Which of the 15 crystals of space group R-3m has a mean nearest-neighbour distance of 1.9992 Å, to within 0.0400 Å? The mean nearest-neighbour distance is calculated for one candidate at a time with PBE+D3 in GPAW.

Each candidate's mean atomic mass has already been determined and is shown in the following table.

```
candidate	mean atomic mass (u)
Sb2Te3	125
Cu2S	53
Cu2Se	69
GaAs	72
ZnAu	131
Mg2Ga3InO8	36
Sb2S3	68
Ca2PI	60
AuSn	158
Bi2Se3	131
Bi2Te3	160
ZnCu	64
GaP	50
Sb2TeSe2	106
MgF2	21
```

Among crystals of space group R-3m, a higher mean atomic mass has mostly gone with a larger mean nearest-neighbour distance in earlier results. The search uses this to decide which candidate to try. For the first candidate, ZnAu, the result is 2.7521 Å. The result lies above the target. We therefore move to a lower mean atomic mass and try Mg2Ga3InO8 (36 u), which gives 2.0164 Å. As this falls within the tolerance, the search ends with this crystal after two runs.